At which biaxial strain in the (001) plane does the in-plane stress of ZnCd2WN4 (Pc) reach 1.2 GPa, within 0.2 GPa? We answer this with SevenNet-0 calculations in SevenNet. We can only run the calculations at -1.5, -0.75, +0.75 and +1.5 %.

The search opens with a run at −0.75 %, which gives −0.9 GPa.

Our value is too low, and more stretching needs more tensile stress. The search therefore moves to +1.5 %, where we get 1.8 GPa.

From the last two runs, a linear estimate points to +1.00 %. Rounding to the nearest available setting, we run at +0.75 % and obtain 0.9 GPa.

The search stops here. The results for +0.75 % and +1.5 %, adjacent settings, enclose the target of 1.2 GPa, but neither is close enough. We record +0.75 %, with 0.9 GPa, as the closest, and estimate by linear interpolation that the target would be reached at about +1.00 %.